## Screening crystals of space group Imm2 by band gap

In this exercise, the band gap of 13 crystals of space group Imm2 is calculated one at a time with SCAN in VASP until one comes within 0.060 eV of 0.352 eV. The crystal structures were relaxed beforehand with r2SCAN, a different method from the one used for these values.

The mean atomic mass of each candidate is already known and is listed below:

| candidate | mean atomic mass (u) |
|---|---|
| In3As2P | 87.55 |
| LaSc3Se6 | 74.76 |
| Cd5TeSeS3 | 86.48 |
| Al3Ga2Sb5 | 82.92 |
| LaSc3O6 | 36.98 |
| In3SbAs2 | 102.68 |
| Sb3N5 | 54.41 |
| SiGeSn | 73.14 |
| LaSc3S6 | 46.61 |
| TaNb2CN2 | 67.80 |
| PtRu3 | 124.57 |
| ZnCdHgSe3 | 102.55 |
| Ag3Sn | 110.58 |

Among crystals of space group Imm2, earlier results show that a higher mean atomic mass mostly goes with a smaller band gap. We use this to choose the next candidate.

As a first candidate, Cd5TeSeS3 gives 0.817 eV. Since the result is too high, we pick a crystal with a higher mean atomic mass, namely ZnCdHgSe3 (102.55 u), and get 0.371 eV. So ZnCdHgSe3 is the answer, with 0.371 eV, found after two runs.